Locating the share of Al replaced by Ga that yields a desired density for Al2O3 (R-3c)

For Al2O3 (R-3c), we vary the share of Al replaced by Ga until the density matches 5.316 g/cm³ to within 0.100 g/cm³, calculated with HSE06 in VASP. Runs can be carried out only at 0, 25, 50, 75 and 100 %, with no intermediate settings.

A first calculation at 75 % returns 5.893 g/cm³. With the result above the target and only one point available, a run at 100 % tests the direction. It returns 6.436 g/cm³. Linear estimation from the two latest runs gives about 48 %. The nearest available setting is 50 %, which returns 5.317 g/cm³. This value falls inside the tolerance, which concludes the search.